Among 9 films that contain tantalum, the one with an ionisation energy of 8.11 eV, within 0.20 eV, was sought. The ionisation energy was calculated for one candidate at a time with HSE06 in VASP. Relaxation of the crystal structures had been carried out with r2SCAN before these calculations.

Earlier calculations have provided the band gap for each candidate. These values are given below.

```
candidate      crystal structure    film  band gap (eV)
LiTaO3(11-20)                R3c   7.8 Å            4.6
Ta2CoO6(001)            P4_2/mnm   9.0 Å            3.5
TaAs(110)                 I4_1md   6.1 Å            0.2
TaInO4(010)                 P2/c  11.6 Å            4.8
TaNbP2(010)                   Pc  14.1 Å            0.2
ScTaO4(010)                  P-1  10.2 Å            3.4
LiTaO2(11-20)           P6_3/mmc   4.3 Å            0.3
TaVO5(010)                P2_1/m   9.3 Å            2.6
Mg2TaN3(010)                C2/m   4.6 Å            0.3
```

For films that contain tantalum, earlier results indicate that the ionisation energy is mostly higher where the band gap is larger. This was taken into account when the candidates were chosen. For TaVO5(010), the first candidate, the calculation gave 7.39 eV. A crystal with a larger band gap was needed after this low value, and ScTaO4(010), at 3.4 eV, was calculated, giving 4.57 eV. The result for ScTaO4(010) moved away from the target, contrary to the rule of thumb, so the band gap does not alone determine the outcome. The search was continued. As the value fell short of the target, TaInO4(010), whose band gap is larger at 4.8 eV, was calculated next and gave 8.09 eV. The result matches the target of 8.11 eV, and the search among the crystals was ended.